Selecting one of the crystals that contain tellurium by its mean nearest-neighbour distance

Aim: to find which of 11 crystals that contain tellurium has a mean nearest-neighbour distance of 2.45 Å, within 0.02 Å. The mean nearest-neighbour distance is calculated with PBEsol in GPAW 26.7.0, one candidate at a time.

The candidates with their known mean atomic mass are as follows.

```
candidate	mean atomic mass (u)
Zn4TeSe3 (Amm2)	78
InTe (C2/m)	121
Ga2Tl2Te3Se (Pma2)	126
GaInTeSe (Pbcm)	98
Zn3TeS2 (I-4m2)	65
Cu3TeSe (Pmm2)	79
Ga4Te5Se (P1)	100
Sr2NbSbTe6 (P-3m1)	116
GeSn3Te4 (R3m)	117
GaAg2BTe4 (I-4)	101
Pb4TeSeS2 (Pm)	137
```

The choice is guided by earlier results for crystals that contain tellurium: in most of them, a higher mean atomic mass is accompanied by a larger mean nearest-neighbour distance. Candidate 1: InTe. Result: 2.85 Å. Too high. Moving to a lower mean atomic mass, the search takes Cu3TeSe, whose mean atomic mass is 79 u, and obtains 2.49 Å. On a linear estimate the target corresponds to a mean atomic mass of about 74 u. Among those left, Zn4TeSe3 lies closest with 78 u. Its result is 2.46 Å. This crystal meets the target of 2.45 Å, which concludes the search after three runs.